# Crystals of space group Pc: looking for a chosen formation energy

The aim is a crystal with a formation energy of −2.0796 eV/atom, within 0.0900 eV/atom, chosen from 13 crystals of space group Pc. Candidates are calculated one by one with PBE in VASP 6.6.1.

The table below lists the mean atomic mass of each candidate, which is already known.

| candidate | mean atomic mass (u) |
|---|---|
| Al2CuAgSe4 | 67.66 |
| ZrWS4 | 67.22 |
| Cd2SiGeN4 | 47.70 |
| ZrWTe4 | 130.91 |
| AlGaGeO5 | 31.17 |
| TaNbSbAs | 117.63 |
| TaNbAsN | 90.70 |
| Ga3InO6 | 42.00 |
| NaLiAl2O4 | 18.49 |
| ZrWSe4 | 98.49 |
| HfWS4 | 81.76 |
| ZrWO4 | 56.51 |
| PdPtSiGe | 100.55 |

Within crystals of space group Pc, earlier results point to a trend: the mean atomic mass and the formation energy mostly increase together. I choose the next candidate with this in mind. My first choice is HfWS4, with a result of −0.7941 eV/atom. Too high, then. I move to Ga3InO6, whose mean atomic mass is lower at 42.00 u, and get −1.6876 eV/atom. A linear estimate from the last two runs gives a mean atomic mass of about 24.56 u. The closest candidate still available is NaLiAl2O4, at 18.49 u, and it comes out at −2.6497 eV/atom. From a linear estimate based on the last two results, the target should lie near a mean atomic mass of 32.42 u. The closest remaining candidate is AlGaGeO5 (31.17 u). It gives −2.1386 eV/atom. That is within the tolerance, so this is the crystal I was looking for.